Al6P5N (P31m): finding the right biaxial strain in the (0001) plane for a target volume per atom

Take Al6P5N (P31m). Which biaxial strain in the (0001) plane gives it a volume per atom of 18.95 Å³, to within 0.05 Å³? We'll find out by running PBEsol in Quantum ESPRESSO 7.5. The choices are -1.2, 0, +1.2 and +2.4 %. Those are the only settings we can run.

We start at +1.2 %. That gives 18.61 Å³. Our value is too low. Because stretching a crystal usually gives it more volume, the next step is +2.4 %. It gives 18.94 Å³. That is within the tolerance. We stop here.